## Selection of crystals of three elements by longitudinal speed of sound

The question was which of 12 crystals of three elements had a longitudinal speed of sound of 6.72 km/s, within 0.10 km/s. The longitudinal speed of sound was calculated for one candidate at a time with PBEsol in VASP 6.6.1.

Earlier calculations had given the volume per atom for each candidate, listed in the table below.

| candidate | structure | volume per atom (Å³) |
|---|---|---|
| GeSn5N8 | F-43m | 12.659 |
| Si5Ge2C | P-42m | 17.664 |
| Mg3BN3 | P4/mmm | 10.644 |
| AlCoAg | I4mm | 13.389 |
| BaCdF4 | R-3m | 16.248 |
| Mn3GaN | Pm-3m | 10.379 |
| Hg4Te3Se | P-4m2 | 33.186 |
| TaNiSi | half-Heusler | 14.719 |
| HfNiSi | half-Heusler | 15.599 |
| AlGaS3 | Cc | 21.263 |
| MgPbS2 | P4/mmm | 22.240 |
| CdP2O6 | P-31m | 9.762 |

The search was guided by a trend seen earlier for crystals of three elements: where the volume per atom was larger, the longitudinal speed of sound was mostly lower.

1. For the first candidate, MgPbS2, the result was 4.56 km/s.
2. Since the value fell short of the target, the next candidate was GeSn5N8, with a smaller volume per atom of 12.659 Å³. Its result was 6.68 km/s.

The crystal therefore met the requirement, and the search stopped here.